**Finding the biaxial strain in the (001) plane that gives ZnCd2S3 (C2) the wanted density**

The question addressed here is at which biaxial strain in the (001) plane the density of ZnCd2S3 (C2) reaches 4.69 g/cm³, within 0.01 g/cm³, and calculations with LAMMPS at the Stillinger-Weber level are used to answer it. Because runs can be performed only at -1, 0, +1 and +2 %, the discussion that follows is confined to these settings.

A calculation at 0 % provides the starting value of 4.63 g/cm³.

The result so far was too low, and since stretching a crystal usually lowers its density, the next run used -1 %, which gave 4.69 g/cm³. As this result falls within the tolerance around the target of 4.69 g/cm³, the search stopped at this point.